The question is which of 15 crystals that contain oxygen has a volume per atom of 7.774 Å³, within 0.200 Å³. The volume per atom is calculated for one candidate at a time with MS2 in VASP. The table below gives the known mean atomic mass of every candidate.

```
candidate            structure  mean atomic mass (u)
TaSbO5                    P2/m                 54.67
Sr2HfSnO6                 C2/m                 56.84
Sc2AlInO6                   R3                 32.77
NbAlPb2O6                 Pmm2                 63.03
SnO2                    rutile                 50.24
MgGaInO4                   R3m                 38.98
AlGaO3        cubic perovskite                 28.94
TiSnO3                    Amm2                 42.91
ZrGeO4                  Pmn2_1                 37.98
SiO2                    rutile                 20.03
YSc2AlSi4O14                C2                 24.64
YScO3                     P3m1                 36.37
SrCaSn2O6               P4/mmm                 46.11
Sr2TiPbO6                 Amm2                 52.63
SrHf2SnO6               P4/mmm                 65.93
```

Earlier results for crystals that contain oxygen show that those with a higher mean atomic mass mostly have a larger volume per atom. This was used to guide the choice of candidates.

For NbAlPb2O6, the first candidate, a volume per atom of 12.301 Å³ is calculated. Since the value is too high, a lower mean atomic mass is looked for. YSc2AlSi4O14 (24.64 u) is chosen and gives 11.379 Å³. The value lies above the target, and a candidate with a lower mean atomic mass is taken: SiO2 (20.03 u), which gives 7.792 Å³. Since the result lies within the tolerance of the target, the search among the crystals is ended here, after three runs.